## Search for the strain along [100] under uniaxial stress at which Ni2Pt2Si3Ge (Pm) reaches a target density

For Ni2Pt2Si3Ge (Pm), the strain along [100] under uniaxial stress is varied until the density comes within 0.01 g/cm³ of 10.08 g/cm³, with each setting calculated in VASP 6.6.1 at the PBEsol level. No setting other than -2, -1, 0, +1 and +2 % can be used in a run.

The search is started at 0 %, where 10.11 g/cm³ is found.
The value obtained so far is too high. Since stretching a crystal usually lowers its density, the next run is made with +1 %, which gives 10.08 g/cm³.
The search therefore ends, the target of 10.08 g/cm³ having been reached within the tolerance after two runs.